Matching a target formation energy within crystals that contain iodine

Among 11 crystals that contain iodine, you look for a formation energy of −0.938 eV/atom, with a tolerance of 0.070 eV/atom. The calculations run one by one in the unnamed code with r2SCAN+D3(BJ)-ATM. The table below lists the volume per atom of each candidate, taken from earlier calculations.

```
candidate              volume per atom (Å³)
Cs4GeSnI7Cl5 (P1)                     39.00
SbI3F8 (P-1)                          21.89
ZnH10C10I4N2 (P2_1/c)                 15.94
Na3CuI4 (R-3m)                        29.88
AlGaI6O18 (P3)                        14.24
H2SeC6S2I2 (P-1)                      17.88
CuH12C4I2N20 (P4nc)                   12.30
AlI3O9 (P6_3)                         13.99
SbI3ClF7 (P1)                         24.31
CsNaPdI2Br4 (I-4m2)                   33.89
SrHgPI (Pmm2)                         33.86
```

Earlier results for crystals that contain iodine show that a larger volume per atom mostly goes with a lower formation energy. We use this to choose the next candidate.

The first candidate is AlGaI6O18, and its formation energy comes out as −0.859 eV/atom. To bring the value down, you take H2SeC6S2I2, with a larger volume per atom (17.88 Å³), and obtain 0.213 eV/atom. The result for H2SeC6S2I2 moves away from the target, against the rule of thumb, so the volume per atom is not all that counts. The search continues. To bring the value down, you take SrHgPI, with a larger volume per atom (33.86 Å³), and obtain −0.928 eV/atom. The value is close enough to −0.938 eV/atom, so this crystal is the answer.